At which biaxial strain in the (111) plane does the minimum direct gap of CeO2 (fluorite) come to 1.992 eV, within 0.005 eV? This was determined from LDA calculations performed in GPAW. The geometries were taken from earlier relaxations performed with PBEsol. Runs are available at -2, -1, 0, +1 and +2 % and at no other settings.

At 0 %, the initial run gave a value of 2.020 eV. With the value too high and only one run available, the direction was uncertain, so a second calculation was carried out at -1 %. It gave 2.046 eV. A straight line through the last two points reaches the target at about +1.1 %. The nearest available setting is +1 %, which gave 1.994 eV. With this value inside the tolerance, the search was concluded.